The question is which share of Cu replaced by Ag brings the mean nearest-neighbour distance of In3Cu4Sn (Pmm2) to 2.8189 Å, within 0.0100 Å. Each run uses PET-OMat-S in UPET. Only the settings 0, 25, 50, 75 and 100 % are available for runs.

Run one: 25 %, with 2.6707 Å.

Too low so far. With a single run the direction is unknown, so 75 % is tried next: 2.8130 Å.

This is within tolerance of the target, 2.8189 Å, and the search ends after two runs.